## Picking out one of the crystals of space group C222 by its mean nearest-neighbour distance

The task is to pick, from 12 crystals of space group C222, one with a mean nearest-neighbour distance of 2.69 Å, allowing 0.04 Å either way. The mean nearest-neighbour distance of each candidate is calculated with PET-MAD-S 1.6+D3(BJ) in UPET, one at a time.

To guide the search, we can use the mean atomic mass of each candidate, which is already known and given in the table.

```
candidate	mean atomic mass (u)
ZrHf2TiO8	52.01
ZrTi3O8	30.23
Zn6Te4SeS	84.48
Si2SnO6	30.10
ZrHfF8	42.17
MgCdHgTe3	120.02
Cd6Te4SeS	107.99
W2MoGe6	99.93
Zn3SeS2	56.54
Hg6Te4SeS	152.08
Si2GeO6	24.98
HfSi2O6	36.74
```

Our choice was guided by earlier results for crystals of space group C222, which show that those with a higher mean atomic mass mostly also have a larger mean nearest-neighbour distance.

First we calculate ZrHfF8, which gives 2.10 Å. That lies below the target, so we move to W2MoGe6, which has a higher mean atomic mass of 99.93 u. The calculation gives 2.63 Å. The last two results define a straight line, which meets the target at a mean atomic mass of about 106.47 u. Of the remaining candidates, Cd6Te4SeS with 107.99 u is nearest to this, and it gives 2.70 Å. With this result the crystal meets the requirement, and the search stops.